### The lattice parameter a of MgGeO2 (C2/m) as a function of the pressure

Calculations with rev-vdW-DF2 in VASP are used to find a pressure for MgGeO2 (C2/m). At that setting, the lattice parameter a should equal 4.14 Å within 0.01 Å. Calculations are available only at the following settings: 0, 5, 10 and 20 GPa.

We begin at 0 GPa. The result is 4.32 Å. So far the result is too high. It is known that pressure usually shortens the lattice parameters. The search therefore moves to 5 GPa. The value there is 4.26 Å. This moved toward the target but stopped short. A run further along, at 10 GPa, gives 4.22 Å. A straight line through the two latest results suggests about 20.0 GPa. Since 20 GPa is the nearest setting, we run there. It gives 4.14 Å. The target of 4.14 Å is thus met. The search required four runs.